A search was undertaken among 10 crystals that contain oxygen for a density of 4.78 g/cm³, within 0.10 g/cm³. Candidates are treated individually, with PBE in VASP.

The mean atomic mass of each candidate is already known and is listed in the following table.

| candidate | structure | mean atomic mass (u) |
|---|---|---|
| MgFe2O4 | Cmcm | 29 |
| ZnAl2PbO6 | P-6m2 | 42 |
| LuYAl2O6 | I-42m | 41 |
| ZrRuPb2O6 | Pmm2 | 70 |
| BiSbAs2O10 | P-1 | 46 |
| BaYFeCuO5 | P4mm | 47 |
| ZrTiO4 | C2/m | 34 |
| Hf2AsClO2 | P2_1 | 83 |
| LiNbZnO4 | P4_322 | 33 |
| Y2TiMnO6 | P4/mmm | 38 |

Earlier results for crystals that contain oxygen show that those with a higher mean atomic mass mostly have a higher density, and this guides the choice of candidates.

The search started from ZnAl2PbO6, for which the calculated density is 5.87 g/cm³.

Since the value exceeds the target, the next candidate was chosen with a lower mean atomic mass. This is MgFe2O4, at 29 u, and the result was 4.83 g/cm³.

This identifies the crystal sought, and no further candidates need to be examined.